Target: a minimum direct gap of 2.84 eV within 0.20 eV, among 13 crystals of space group R-3c that contain oxygen. Each candidate is calculated in turn with PBE0@PBE in GPAW. Before these calculations, all structures were relaxed with PBEsol.

Already known mean atomic mass per candidate:

```
candidate  mean atomic mass (u)
LiTaO3                       47
InBO3                        35
LiNbO3                       30
AlInO3                       38
MgCO3                        17
Ga2O3                        37
Al2O3                        20
Rh2O3                        51
YAlO3                        33
LaAlO3                       43
AlGaO3                       29
GaBO3                        26
Y2O3                         45
```

In earlier results for crystals of space group R-3c that contain oxygen, mean atomic masses and minimum direct gaps mostly move in opposite directions: a higher mean atomic mass usually means a smaller minimum direct gap. This guides the choice. Starting with LaAlO3: minimum direct gap 6.69 eV. The result is too high, which points to a higher mean atomic mass. The next candidate is therefore Rh2O3, with a mean atomic mass of 51 u, and it gives 2.92 eV. This crystal is the one looked for, and the search ends here.